This search sought the pressure giving In3Cu3Ag4 (Amm2) a volume per atom of 15.6 Å³, within 0.1 Å³. All runs used PBEsol with SIESTA 5.4.2. Runs were possible only at 0, 5, 10 and 20 GPa.

At 20 GPa, the first run gave 14.8 Å³. It is known that pressure lowers the volume per atom. Because the current value was too low, 5 GPa was chosen next. It gave 16.2 Å³. A straight line through the two latest runs gave about 11.4 GPa for the target, so the next run was at 10 GPa, the closest available. It gave 15.6 Å³. As this lay within the tolerance, the search stopped here, having used three runs.